Selection of crystals of space group Cmmm that contain tin by transverse speed of sound

The question addressed here is which of 11 crystals of space group Cmmm that contain tin has a transverse speed of sound of 2.6 km/s, within 0.1 km/s. The transverse speed of sound is calculated for one candidate at a time with PBEsol in the unnamed plane-wave code. Previous calculations have established the mean nearest-neighbour distance of each candidate, and these values are summarized in the table.

| candidate | mean nearest-neighbour distance (Å) |
|---|---|
| CoIr2Sn3 | 2.65 |
| HfSiSn2O8 | 1.92 |
| SnPb5Se2S4 | 2.93 |
| GeSnO4 | 1.93 |
| TiSnO4 | 1.98 |
| HfSnO4 | 2.07 |
| Co2IrSn3 | 2.62 |
| SiSn2PbO8 | 1.93 |
| V5Sn | 2.53 |
| MoSnO4 | 2.03 |
| SnPb3Se4 | 3.01 |

The choice of candidates rests on earlier findings for crystals of space group Cmmm that contain tin, according to which their mean nearest-neighbour distances and transverse speeds of sound mostly vary in opposite directions. The search begins with TiSnO4, for which the calculation gives 4.2 km/s. This result is too high, so a crystal with a larger mean nearest-neighbour distance is taken next: SnPb3Se4, whose mean nearest-neighbour distance is 3.01 Å. It gives 2.0 km/s. A straight line through the last two results places the target at a mean nearest-neighbour distance of about 2.73 Å. Among the remaining candidates, CoIr2Sn3 comes nearest, with 2.65 Å, and gives 2.6 km/s. With this value the search is complete, as this crystal meets the requirement.